For Sc2GaInO6 (R3), the strain along [0001] under uniaxial stress giving a minimum direct gap of 5.13 eV within 0.01 eV is located by calculations with HSE06 in VASP. Prior to these calculations, the structures were relaxed with PBEsol. Runs can be performed at -3, -2, -1 and 0 %, and at no other setting.

Run 1 is made at 0 % and gives 5.18 eV. The first run used the extreme setting at one end of the available range, and its value was already too high. Only settings on one side of it could therefore bring the value down, and the next run used -2 %, which gave 5.05 eV.

Linear estimation from the last two runs places the target near -0.8 %. The closest available setting, -1 %, gives 5.13 eV. This lies within the tolerance of the target value, and the search ends here.